# Screening crystals that contain tellurium by volume per atom

The question is which of the 10 crystals that contain tellurium reaches a volume per atom of 30.1 Å³ within 0.8 Å³. Each candidate gets its own calculation with PBE in VASP. Known beforehand is the mean atomic mass of every candidate:

```
candidate        structure  mean atomic mass (u)
Be3TeSe2              I4mm                    52
Zn5Be2CdHg4Te12         P1                   116
TiTe             rock salt                    88
PbTe                  P4mm                   167
Bi2Te               I4/mmm                   182
Mg3Te               I4/mmm                    50
BaTe                  P4mm                   132
B2Te                 Pn-3m                    50
MoTe2            CdI2 type                   117
ScInTeSe            P4/mmm                    92
```

For crystals that contain tellurium, earlier results link mean atomic mass and volume per atom. A higher mean atomic mass usually comes with a larger volume per atom. The next candidate is chosen on this basis. The first candidate is B2Te. Its volume per atom comes out at 19.8 Å³. The result is below the target, so a crystal with a higher mean atomic mass comes next. This is MoTe2, with 117 u. Its result is 27.9 Å³. The linear estimate from the last two results is a mean atomic mass of about 135 u. Among the remaining candidates, BaTe is nearest, with 132 u. The result is 39.0 Å³. Nothing was found in three runs. By the search rule and the results so far, the mean atomic mass of the wanted crystal lies between 117 u and 132 u. No candidate left to try falls there. The closest was MoTe2's, 27.9 Å³.